We want the share of Ge replaced by Si at which Ge (diamond) has a bulk modulus of 97 GPa, give or take 1 GPa. The runs below use r2SCAN in the unnamed code. You can't pick an arbitrary value here. Runs are possible only at 0, 37.5, 50, 87.5 and 100 %.

The run at 87.5 % is the starting point, and it yields 94 GPa.

This falls short of the target. To find out which way to move, the next run is at 37.5 %, and it comes out at 81 GPa.

From the last two results, a straight line hits the target at roughly 99 %. The nearest setting, 100 %, gives 97 GPa.

The result is within the tolerance around the target, which ends the search after three runs.

For reference, here are all the runs described above, in the order they were made:

| share replaced (%) | bulk modulus (GPa) |
|---|---|
| 87.5 | 94 |
| 37.5 | 81 |
| 100 | 97 |